Calculations with r2SCAN in GPAW are used to find the biaxial strain in the (110) plane at which the density of Fe2CoGe (F-43m) comes to 8.59 g/cm³, within 0.02 g/cm³. The runs are limited to -2, -1, 0, +1 and +2 %, and no other settings can be calculated.

A first run was made at 0 %, giving 8.69 g/cm³. The value obtained so far is too high. Since stretching a crystal usually lowers its density, the next run is made with +2 %, which gives 8.46 g/cm³. A straight line through the last two runs reaches the target at about +0.9 %. The nearest available setting, +1 %, was run next and gave 8.58 g/cm³. The tolerance is met, so the search is ended here.

All completed runs are given in the following table, listed in the order in which they were made.

| strain (%) | density (g/cm³) |
|---|---|
| 0 | 8.69 |
| 2 | 8.46 |
| 1 | 8.58 |